The target is a volume per atom of 10.862 Å³ for YCrO3 (Pnma), with a tolerance of 0.020 Å³. The biaxial strain in the (100) plane is varied between runs, each calculated with r2SCAN in VASP. At settings other than -2, -1, 0, +1 and +2 %, no runs could be done.

The first run, at +1 %, gives 11.113 Å³. It is known that stretching a crystal usually gives it more volume. With the current value too high, the search therefore moves to −1 %, where the result is 10.868 Å³. This result is close enough to the target of 10.862 Å³, so the search stops here, after two runs in total.